Which pressure gives TiCu (P4/nmm) a lattice parameter a of 3.098 Å within 0.002 Å? Calculations with MACE-MPA-0 in MACE answer this. Only 0, 1.5, 3, 4.5 and 6 GPa can be used as settings for the runs.

We start at 0 GPa and obtain 3.110 Å. Because pressure usually shortens the lattice parameters, a value that is too high points to 3 GPa as the next setting. That run gives 3.088 Å.

A straight line through the last two results puts the target near 1.6 GPa. We run the nearest available setting, 1.5 GPa, and get 3.099 Å. With the result this close to 3.098 Å, within the tolerance, no further runs are needed. The search took three runs.

The table gives every run in the order of execution.

| pressure (GPa) | a (Å) |
|---|---|
| 0 | 3.110 |
| 3 | 3.088 |
| 1.5 | 3.099 |